To find the biaxial strain in the (001) plane at which ZrHf2SiO8 (I-4m2) has a mean nearest-neighbour distance of 1.850 Å (within 0.001 Å), calculations were run with PBEsol using VASP. The settings covered by the runs are -1.5, -0.75, 0, +0.75 and +1.5 %. No other settings can be checked with this data.

The search starts at 0 %, where the result is 1.841 Å. Because stretching a crystal usually moves its atoms apart, a value that is too low tells us which side to search next. The next setting is +0.75 %, with a result of 1.845 Å.

Following a straight line through the two most recent runs, the target would be met at roughly +1.69 %. At +1.5 %, the nearest setting, the result is 1.850 Å. The result is within the tolerance, so the search stops here.